Setting the lattice parameter c of TaW2MoN4 (Amm2) by adjusting the share of N replaced by C

We want the share of N replaced by C at which TaW2MoN4 (Amm2) has a lattice parameter c of 10.006 Å, give or take 0.005 Å, and find it with PET-OMat-S in UPET. Only the settings 0, 8.33, 12.5 and 25 % are available for runs.

The first run, at 12.5 %, gives 10.063 Å. The value is too high, but one run alone does not tell us which way to move. A second run at 8.33 % gives 10.043 Å. Drawing a straight line through the last two results puts the target at roughly 0.6 %. We therefore run at 0 %, the closest setting available, and get 10.005 Å. The result lies within the tolerance, which ends the search after three runs.